Problem: which of 10 silver-doped crystals has a substitution energy of 10.23 eV, within 0.20 eV? We calculate the substitution energy one candidate at a time, with PBE in VASP. Earlier calculations provide one number per candidate, the distance to the site's neighbours. The table shows them.

| candidate | crystal structure | defect | mean distance to neighbours (Å) |
|---|---|---|---|
| ZnGeN2 | R3m | Ag-doped, cell of 28 atoms | 2.1906 |
| MnSe | NiAs type | Ag-doped, cell of 36 atoms | 2.7798 |
| LaRu2Si2 | I4/mmm | Ag-doped, cell of 25 atoms | 2.5447 |
| Si3GeO8 | Cmmm | Ag-doped, cell of 24 atoms | 2.0142 |
| Mg2Zn5O7 | R3m | Ag-doped, cell of 42 atoms | 2.2392 |
| Pb5Te4Se | Fmmm | Ag-doped, cell of 30 atoms | 3.1499 |
| Mg3Zn2CdO6 | P3m1 | Ag-doped, cell of 36 atoms | 2.2477 |
| TaAl5CuW | P4/mmm | Ag-doped, cell of 32 atoms | 2.8196 |
| CdZnS2 | P-4m2 | Ag-doped, cell of 32 atoms | 2.5158 |
| NiRuSi4 | P4/mmm | Ag-doped, cell of 24 atoms | 2.5869 |

We can use a trend found in earlier results for silver-doped crystals. In these crystals, the substitution energy is mostly lower where the distance to the site's neighbours is larger. That guides our choice.

Step 1: calculate Ag-doped Mg3Zn2CdO6. The result is 6.16 eV. The last result lies below the target. We pick Ag-doped Si3GeO8, since its distance to the site's neighbours of 2.0142 Å is smaller. Its result is 10.11 eV. That is close enough to 10.23 eV. This crystal is our answer.